Using PET-OMAD-S in UPET, we searched for the share of Ga replaced by Al giving a density of 5.417 g/cm³ for Sc3Ga2N5 (I4/mmm), to within 0.060 g/cm³. Only the settings 0, 25, 50, 75 and 100 % were accessible to the calculations.

At 75 %, the first result was 4.532 g/cm³.

The result fell short of the target. To find the direction, a second run followed at 100 %, which gave 4.230 g/cm³.

A straight line through the last two runs reached the target at about 2 %. The nearest available setting was 0 %, which gave 5.410 g/cm³.

That result lay close enough to the target of 5.417 g/cm³, so no further runs were made.

The following table records each run in the sequence in which it was performed.

\begin{tabular}{lr}
\hline
share replaced (\%) & density (g/cm³) \\
\hline
75 & 4.532 \\
100 & 4.230 \\
0 & 5.410 \\
\hline
\end{tabular}